Screening crystals of space group R-3 that contain oxygen for a given lattice parameter a

A lattice parameter a of 6.207 Å, within 0.040 Å, is sought among 9 crystals of space group R-3 that contain oxygen. Candidates are calculated one after another with PBE in the unnamed code.

The table below gives the known mean atomic mass of every candidate.

```
candidate,mean atomic mass (u)
Li2TaSbO6,41.26
HfFeO3,56.47
La2AlFeO6,45.66
Lu4Ti3O12,54.50
Ba2LaTaO6,69.05
MnSnO3,44.33
Ba2InSbO6,60.72
Li2TaPO6,32.18
Li2TaAsO6,36.57
```

In crystals of space group R-3 that contain oxygen, the mean atomic mass and the lattice parameter a mostly rise together, as earlier results show. Those with a higher mean atomic mass thus tend to have a larger lattice parameter a. This guided the search.

First, Li2TaAsO6 is tried. It gives a lattice parameter a of 5.055 Å. The result is below the target. So the next candidate has a higher mean atomic mass: Ba2LaTaO6, at 69.05 u. It gives 6.186 Å. This is the crystal that was looked for. No further crystals were checked.